So for Be2Cu (cubic Laves), we're looking for the share of Cu replaced by Pd where the distance to the site's neighbours comes out at 2.539 Å, within 0.001 Å. The runs are PBE, done in VASP 6.6.1. Runs are possible at 0, 6.25, 12.5 and 25 %. That's the full list.

First run: 12.5 %. Result: 2.542 Å. The value is too high. To see which way it moves, we need a second run. At 25 % it's 2.549 Å. The straight line through the last two results reaches the target near 7.1 %. So next is 6.25 %, the closest we have. That gives 2.539 Å. That is within the tolerance. We stop here.